## MnGeO3 (R3c): setting the change in volume per atom by pressure

We want to know at what pressure the change in volume per atom of MnGeO3 (R3c) comes to -1.166 %, give or take 0.200 %. To find out, we run PBEsol in GPAW 26.7.0. Runs can only be done at the following settings: 2.5, 5, 7.5 and 10 GPa.

Our starting point is 7.5 GPa, with a result of -3.591 %. Too low so far. To see which way the value moves, we try 10 GPa and get -4.627 %.

Drawing a straight line through the last two results, the target lies near 1.6 GPa. The nearest available setting, 2.5 GPa, gives -1.270 %. That is close enough to -1.166 %, and the search ends after three runs.